We want to find the biaxial strain in the (0001) plane at which Na2CO3 (P6_3/mmc) has a volume per atom of 12.545 Å³, give or take 0.010 Å³. To get there we run BEEF-vdW calculations in VASP. The list of possible settings is short: -1.5, -1, -0.5 and 0 %. Nothing outside that list can be run.

At 0 %, our first calculation comes out at 12.749 Å³. Here the physics tells us where to go: stretching a crystal usually gives it more volume. Our value is too high, so we step to -0.5 % and get 12.681 Å³. A straight line through the two most recent points crosses the target at about -1.50 %. Running at the nearest setting, -1.5 %, gives 12.548 Å³. This result is close enough to the target of 12.545 Å³, which ends the search.